Screening crystals that contain sulfur for a target longitudinal speed of sound

Which of 10 crystals that contain sulfur has a longitudinal speed of sound of 3.47 km/s, within 0.04 km/s? We calculate the longitudinal speed of sound with PET-MAD-S 1.6 in UPET, one candidate at a time.

The volume per atom of each candidate is known from earlier calculations and is listed in the table below.

```
candidate          volume per atom (Å³)
Sn4Se7S (P1)                     31.159
Na2LiSb3S6 (P2/m)                20.853
Pb5Te4S (I4/mmm)                 33.502
Rb4SnS4 (P-43m)                  34.058
Cd4TeSe2S (Pm)                   29.418
K2SeS2 (Cmc2_1)                  28.114
Hg4TeSe2S (P3m1)                 30.241
Cd10Te8SeS (Pm)                  33.502
K4GeCS6 (P-62m)                  28.100
In2TeS (R-3m)                    26.298
```

Earlier results for crystals that contain sulfur show that those with a larger volume per atom mostly have a lower longitudinal speed of sound, and we use this to guide the choice.

The first candidate is K4GeCS6, and its longitudinal speed of sound comes out as 3.89 km/s. The result is too high. Going to a larger volume per atom leads us to Hg4TeSe2S (volume per atom 30.241 Å³), with a result of 2.85 km/s. From a straight line through the two most recent results, the target corresponds to a volume per atom of about 28.965 Å³. The closest remaining crystal is Cd4TeSe2S (29.418 Å³), with a result of 3.46 km/s. With this result inside the tolerance, the search stops here, after three runs.